This search seeks the biaxial strain in the (11-20) plane at which the density of Zn2SiSnO6 (R3) equals 6.22 g/cm³ within 0.01 g/cm³, computed with rigid-ion Morse in LAMMPS 22 Jul 2025. The accessible settings are restricted to 0, +1, +2 and +3 %.

A first calculation at 0 % yields 6.29 g/cm³.

Because stretching a crystal usually lowers its density, a value that is too high points to +1 %. It gives 6.22 g/cm³. This is within tolerance, and the search ends.